At which biaxial strain in the (0001) plane does the maximum zone-centre phonon frequency without LO shift of Al2PN (P3m1) come to 649.2 cm⁻¹, within 0.5 cm⁻¹? This is determined below with PBEsol+D3(BJ) in SIESTA. The settings considered here are restricted to -2, -1, 0, +1 and +2 %.

An initial run is made at 0 % and results in 652.7 cm⁻¹.

This value is too high, and a single run does not show in which direction to proceed, so a second run is made at +1 %. It gives 649.4 cm⁻¹.

This lies within the tolerance, and the search was concluded after two runs.